The search covers 14 crystals that contain tantalum and seeks a formation energy of -0.915 eV/atom, within 0.050 eV/atom. Each step is one r2SCAN calculation in the unnamed plane-wave code. From earlier calculations, the candidates have the following mean nearest-neighbour distances:

```
candidate   structure  mean nearest-neighbour distance (Å)
ZrTa2NbSi2       Fmm2                                 2.64
Ta5Mo3         P4/mmm                                 2.77
Ta2NbP3         P-3m1                                 2.52
LiTa2AgO6         R32                                 2.03
TaCuIr2        P4/mmm                                 2.69
Ta3NbCr8         P3m1                                 2.55
TaV2MoSi4        Pmm2                                 2.54
HfTaNbC3         P3m1                                 2.25
TaPd           P4/nmm                                 2.69
TiTaN2          P-3m1                                 2.17
TaIr2Mo5        P-4m2                                 2.56
TaAl6Cu        P4/mmm                                 2.75
Ta3Ir           Pm-3n                                 2.65
TaNbN2           P3m1                                 1.97
```

For crystals that contain tantalum, a larger mean nearest-neighbour distance has mostly gone with a higher formation energy in earlier results, and the choice follows this. For Ta3Ir, the first candidate, the formation energy is -0.536 eV/atom. Too high, so next a crystal with a smaller mean nearest-neighbour distance: Ta2NbP3, at 2.52 Å. It gives -0.563 eV/atom. The result is above the target. A smaller mean nearest-neighbour distance is needed, so TiTaN2 (2.17 Å) comes next and gives -1.351 eV/atom. The result is below the target. A larger mean nearest-neighbour distance is needed, so HfTaNbC3 (2.25 Å) comes next and gives -0.885 eV/atom. That is the crystal we were looking for, found after four runs.